## Search among crystals of two elements for a crystal with a specified volume per atom

Among 9 crystals of two elements, the aim was to find one with a volume per atom of 21.087 Å³ within 0.600 Å³. The volume per atom was calculated for one candidate at a time with rVV10 in VASP.

For all candidates, the mean atomic mass had been determined previously. The values are listed below.

| candidate | mean atomic mass (u) |
|---|---|
| NbTe2 (R3m) | 116.04 |
| Cr3Pt (Pm-3n) | 87.77 |
| ZrTe2 (CdI2 type) | 115.47 |
| SnO2 (rutile) | 50.24 |
| BP (Fmm2) | 20.89 |
| PdSn (NiAs type) | 112.56 |
| Cu3Pt (Cu3Au type) | 96.43 |
| TiMo (Cmmm) | 71.91 |
| WSe2 (P6_3/mmc) | 113.93 |

Candidates were selected using the trend found earlier for crystals of two elements: a higher mean atomic mass mostly came with a larger volume per atom.

A first calculation for ZrTe2 yielded a volume per atom of 31.554 Å³. As the last result was too high, the search moved to a lower mean atomic mass and took TiMo (71.91 u), giving 16.242 Å³. According to a linear estimate, the target corresponded to a mean atomic mass of about 85.69 u. The next candidate was Cr3Pt (87.77 u), which gave 12.944 Å³. Contrary to the expected trend, Cr3Pt gave a value further from the target, which showed that the mean atomic mass was not the sole factor. The search was continued. As the last result was too low, the search moved to a higher mean atomic mass and took WSe2 (113.93 u), giving 21.521 Å³. This matched the target of 21.087 Å³ within the tolerance, so this crystal was the one being looked for.